The task is to find the biaxial strain in the (110) plane at which MnSe (I-4m2) has a maximum zone-centre vibration frequency of 224 cm⁻¹, within 1 cm⁻¹. I use PBE in VASP 6.6.1 for the calculations. I can only run the calculations at -3.6, -2.4, -1.2 and 0 %, so the answer must be picked from these settings.

At 0 %, the first result is 212 cm⁻¹. My first run already used a setting at one end of the range, and its value came out too low. That leaves only settings on one side, so I try -2.4 % next. It gives 219 cm⁻¹. According to a linear estimate from the last two runs, about -4.1 % should hit the target. The nearest available choice is -3.6 %. It yields 224 cm⁻¹. Close enough: the search finishes here, after three runs in total.